The question here is at which biaxial strain in the (001) plane the net spin moment per atom of Co3Ir (Pmm2) reaches 1.28 μB, within 0.01 μB, and calculations with PBEsol in FLEUR MaX-R8.1 are used to answer it. Before these calculations were made, the structures had been relaxed with a different method, PBE. The search is confined to the settings 0, +1, +2 and +3 %, since these are the only ones at which a run can be made.

At 0 %, the starting point, the result is 1.25 μB. Since the first run used a boundary setting and fell short of the target, there was no choice about the direction in which to proceed. The following run, with +2 %, gave 1.31 μB.

The last two runs, joined by a straight line, suggest that the target is reached at about +1.0 %. We therefore take +1 %, the nearest setting, and obtain 1.28 μB. The value is within the tolerance, so the search stops at this point.